Which of the crystals of space group C2/m has the wanted effective electron mass

We're looking among 10 crystals of space group C2/m for one with an effective electron mass of 0.443 mₑ, give or take 0.030 mₑ. Each candidate is calculated with r2SCAN+D3(BJ) in GPAW 26.7.0, one after the other. We can start from what earlier calculations tell us, namely the minimum direct gap of each candidate:

```json
[
  {"candidate": "InCuCl4", "minimum direct gap (eV)": 0.94},
  {"candidate": "Bi6Te7Se2", "minimum direct gap (eV)": 0.74},
  {"candidate": "Hg3Bi2S2Cl8", "minimum direct gap (eV)": 3.51},
  {"candidate": "Cd3Bi2S2Cl8", "minimum direct gap (eV)": 3.10},
  {"candidate": "Zn3Bi2S2Cl8", "minimum direct gap (eV)": 3.18},
  {"candidate": "WMoTeSe3", "minimum direct gap (eV)": 1.23},
  {"candidate": "BiSbTe3", "minimum direct gap (eV)": 0.43},
  {"candidate": "GeP", "minimum direct gap (eV)": 0.89},
  {"candidate": "TeI", "minimum direct gap (eV)": 1.17},
  {"candidate": "BiBr3", "minimum direct gap (eV)": 3.05}
]
```

Earlier results for crystals of space group C2/m show that those with a larger minimum direct gap mostly have a larger effective electron mass. That gives us a way to choose the next candidate.

We start with InCuCl4, and its effective electron mass comes out at 0.553 mₑ.

We're over the target, so the next candidate should have a smaller minimum direct gap. Bi6Te7Se2 has 0.74 eV, and it comes out at 0.138 mₑ.

A linear estimate from the last two results points to a minimum direct gap of roughly 0.89 eV. So we take GeP, whose minimum direct gap is 0.89 eV, and get 0.403 mₑ.

Think of it as an interval on the number line, from 0.89 eV to 0.94 eV. That's where the minimum direct gap ought to be, given the results and the rule behind the search. Every untried candidate lies outside it. The nearest point we actually reached is GeP, at 0.403 mₑ, so the search ends there.